I looked for the biaxial strain in the (111) plane at which ScAl (CsCl type) has a volume per atom of 18.9 Å³, allowing 0.1 Å³ either way, and used PBEsol in the unnamed code for every run. The settings are limited to 0, +1.5, +3 and +4.5 %, so any run has to use one of them.

At +3 %, the first run gave 19.8 Å³.

The value so far is too high. Since stretching a crystal usually gives it more volume, I moved to +1.5 %, which gave 19.2 Å³.

That moved toward the target without reaching it. I continued to 0 % and got 18.7 Å³.

This search ended without a match. 0 % and +1.5 % are next to each other among the available settings, and their results enclose 18.9 Å³, yet both fall outside the tolerance. I record 0 % as the closest, with 18.7 Å³. Interpolating linearly between them puts the target at about +0.6 %.